Finding a crystal with a given density among crystals that contain hafnium

The aim is to find a crystal among 14 crystals that contain hafnium whose density is 6.6 g/cm³, accurate to 0.3 g/cm³. Candidates are run one at a time with PBEsol in GPAW.

The table below gives the mean atomic mass of each candidate, which is already known.

| candidate | mean atomic mass (u) |
|---|---|
| HfSi2O6 (C222) | 37 |
| HfSiSn2O8 (R3m) | 48 |
| HfVN2 (P4/mmm) | 64 |
| HfSi2GeO8 (C2/m) | 36 |
| ZrHf3N2 (Amm2) | 109 |
| HfNb2MoN4 (P2/m) | 65 |
| Zr3HfN4 (P4/mmm) | 64 |
| HfSn3O8 (Immm) | 55 |
| HfNbO4 (P-4m2) | 56 |
| HfTiO4 (Pc) | 48 |
| KScHf2O6 (Amm2) | 54 |
| HfSnO4 (I4_1/a) | 60 |
| Hf3TiSi4 (Cmmm) | 87 |
| HfGe2 (Cmcm) | 108 |

For crystals that contain hafnium, previous results suggest that the density is usually higher when the mean atomic mass is higher. This steers the search. The first candidate is ZrHf3N2, and its density comes out as 11.9 g/cm³. This is above the target, so we move to a crystal with a lower mean atomic mass, namely HfSnO4 (60 u), which gives 8.9 g/cm³. Since the value is too high, a crystal with a lower mean atomic mass comes next. That is HfSi2GeO8, at 36 u, and it yields 6.4 g/cm³. That matches the target of 6.6 g/cm³, and the search stops after three runs.